Finding the share of I replaced by Cl at which BaIF (P4/nmm) reaches a target mean nearest-neighbour distance

To locate the share of I replaced by Cl at which BaIF (P4/nmm) attains a mean nearest-neighbour distance of 2.856 Å within 0.008 Å, we performed PBEsol calculations in Quantum ESPRESSO 7.5 at several settings. Only the settings 0, 25, 50, 75 and 100 % are admissible in the runs, which means that the search proceeds over these values alone.

The search opens with a run at 0 %, which gives 2.969 Å.

With the first run placed at the outermost setting and its result above the target, every remaining candidate lies on one side. The next step is 50 %, and it gives 2.879 Å.

Moving on in the same direction, as the last step did not go far enough, we calculate at 100 % and obtain 2.815 Å.

From a straight line through the last two points, the target should lie at about 68 %. The closest setting that can be used is 75 %, which yields 2.853 Å.

Since this falls inside the tolerance, the search ends, after four runs in total.